For Sc3InN4 (R-3m), the question was at which biaxial strain in the (0001) plane its minimum direct gap would equal 1.765 eV, to within 0.008 eV. Runs with PBE in VASP were made to answer it. Runs could be performed only at -0.8, 0, +0.8 and +1.6 %.

The search began at 0 %, which gave 1.654 eV. The value was too low. Since one run alone did not show which way to go, a second run followed at +0.8 %, giving 1.710 eV. Drawing a straight line through the last two results placed the target near +1.59 %. The closest setting available was +1.6 %, and it gave 1.763 eV. This met the target within the tolerance, which concluded the search.

All runs described above are listed below in the order in which they were carried out.

```
strain (%)  minimum direct gap (eV)
0                             1.654
0.8                           1.710
1.6                           1.763
```